# Screening crystals of space group P-6c2 for a target band gap on the k-point mesh

This search targets a band gap on the k-point mesh of 2.07 eV, within 0.20 eV, among 9 crystals of space group P-6c2. Each candidate is calculated separately with PBE+U in VASP. Gaps under 0.1 eV are given as zero.

For all candidates, the mean atomic mass is available beforehand:

```
candidate  mean atomic mass (u)
RbFeAs3O9                    36
SrMnSi3O9                    26
RbVMn3O9                     32
RbZn3FeF9                    36
KVSi3O9                      23
KBe3NiF9                     21
NaBe3NiF9                    20
KNiAs3O9                     33
NaZn3FeF9                    32
```

For crystals of space group P-6c2, a smaller band gap on the k-point mesh has mostly been found together with a higher mean atomic mass, and the selection relies on this.

The first candidate is NaBe3NiF9, with a band gap on the k-point mesh of 6.28 eV. The value is too high. Next comes RbVMn3O9, with a higher mean atomic mass of 32 u, giving 0.13 eV. To raise the result, the search moves to a lower mean atomic mass with SrMnSi3O9 (26 u), which gives 2.10 eV. This crystal meets the target of 2.07 eV within the tolerance, so the search stops here.